We sought the strain along [010] under uniaxial stress at which the density of VCrSe2 (C2/m) reaches 5.95 g/cm³, within 0.01 g/cm³, using PBE calculations in VASP. Calculations are available only at -2.4, -1.2, 0, +1.2 and +2.4 %.

We started at 0 % and obtained 5.99 g/cm³.

So far the result is too high. It is known that stretching a crystal usually lowers its density. The search therefore moves to +1.2 %. There the value is 5.96 g/cm³.

This lies within the tolerance of the target value. No further runs are needed.